## Finding the biaxial strain in the (001) plane that gives GaIn3Sb3P (Pmm2) a chosen density

For GaIn3Sb3P (Pmm2), the aim is a density of 5.468 g/cm³, within 0.008 g/cm³. The biaxial strain in the (001) plane is varied, and each setting is calculated with PBEsol in the unnamed plane-wave code. The accessible settings are limited to 0, +0.75, +1.5 and +2.25 %.

The initial run is made at +0.75 % and gives 5.452 g/cm³.

Because stretching a crystal usually lowers its density, the search can respond to a value that is too low in a definite way. It continues with 0 %. That run gives 5.490 g/cm³.

A linear interpolation between the results for 0 % and +0.75 % reaches the target of 5.468 g/cm³ at about +0.43 %. That point lies between two available settings. Neither of them meets the tolerance. The closest result is 5.452 g/cm³, for +0.75 %.